# Biaxial strain in the (0001) plane and the strain normal to the plane of ZnGeN2 (R3m): locating a target value

The task is to find the biaxial strain in the (0001) plane at which ZnGeN2 (R3m) has a strain normal to the plane of 0.40 %. A deviation of 0.09 % is allowed. Each run is a calculation with PBEsol, done in Quantum ESPRESSO 7.5. Only the following settings can be computed: -1.6, -0.8, +0.8 and +1.6 %.

The first setting is −1.6 %. The value there is 0.89 %. The value so far is too high. We know that a crystal that is stretched in a plane usually gets thinner across it. So the next setting is +0.8 %, on the side this points to. It gives −0.42 %. A straight line through the last two runs reaches the target at about −0.70 %. The nearest setting available is −0.8 %. It gives 0.44 %. That is within the tolerance, and no further run is needed.